## Picking a crystal by longitudinal speed of sound from crystals that contain iron

I look among 11 crystals that contain iron for one with a longitudinal speed of sound of 5.89 km/s, to within 0.04 km/s. Each candidate is calculated in turn with MACE-MPA-0 in MACE 0.3.16. Earlier calculations give the following mean nearest-neighbour distance for the candidates:

| candidate | structure | mean nearest-neighbour distance (Å) |
|---|---|---|
| HfFeNi | P-4m2 | 2.58 |
| MgFeS2O8 | Amm2 | 1.58 |
| FeNi2 | CdI2 type | 2.51 |
| FeCo7 | Cmm2 | 2.48 |
| Fe2Ni3Pt3 | P-4m2 | 2.61 |
| MnFe2Co2Ni7 | P-4m2 | 2.49 |
| FeNi4CuS8 | F-43m | 2.21 |
| Fe2CoNi | Cmmm | 2.52 |
| Fe5Co3Pt2 | P4/mmm | 2.53 |
| Fe5Co2NiPt2 | P2/m | 2.54 |
| Fe2NiCu | P3m1 | 2.53 |

I go by a trend from earlier results for crystals that contain iron: the ones with a larger mean nearest-neighbour distance mostly have a lower longitudinal speed of sound.

For MnFe2Co2Ni7, the first candidate, the longitudinal speed of sound is 6.18 km/s.

Since the value is too high, I pick Fe2Ni3Pt3, whose mean nearest-neighbour distance is larger at 2.61 Å. Result: 4.95 km/s.

A straight line through the last two results puts the target at a mean nearest-neighbour distance of about 2.52 Å. Of the candidates left, Fe2CoNi is nearest (2.52 Å), and it gives 5.23 km/s.

Since the value is too low, I pick FeNi2, whose mean nearest-neighbour distance is smaller at 2.51 Å. Result: 5.89 km/s.

This is the crystal I was looking for, and the search ends after four runs.